To find which of 15 crystals that contain germanium reaches a minimum direct gap of 6.3 eV (within 0.2 eV), I calculated candidates one after the other using HSE06@PBE in GPAW 26.7.0. All structures had been relaxed beforehand with PBE.

Below is the mean atomic mass of each candidate, which was known beforehand.

| candidate | mean atomic mass (u) |
|---|---|
| Zr2GeO6 (C2) | 39.01 |
| SiGe (Pmma) | 50.36 |
| SiGe2SnO8 (P2/m) | 35.00 |
| RbNaGeAs2 (Ima2) | 66.19 |
| Zn2GeO3 (P3m1) | 41.90 |
| GeSn3O8 (R-3) | 46.40 |
| Mg2SiGeO6 (R3) | 24.53 |
| Ge2SiN4 (Pm) | 32.77 |
| SiGeSn2O8 (C2) | 38.84 |
| Si4GeC5 (Cm) | 24.50 |
| GeO2 (P6_322) | 34.88 |
| ZrGeO4 (Cmmm) | 37.98 |
| ZrHfGeSnO8 (I-4) | 49.09 |
| Ge2SnSe3 (Cm) | 83.48 |
| Ge2SnTe3 (C2/m) | 107.80 |

Among crystals that contain germanium, a higher mean atomic mass has mostly gone with a smaller minimum direct gap in earlier results. That steered which candidate I picked next.

SiGeSn2O8 came first and gave 4.4 eV. With the result too low, Mg2SiGeO6 came next because of its lower mean atomic mass (24.53 u). It gave 6.3 eV. That puts it within the tolerance, so I stopped the search with this crystal.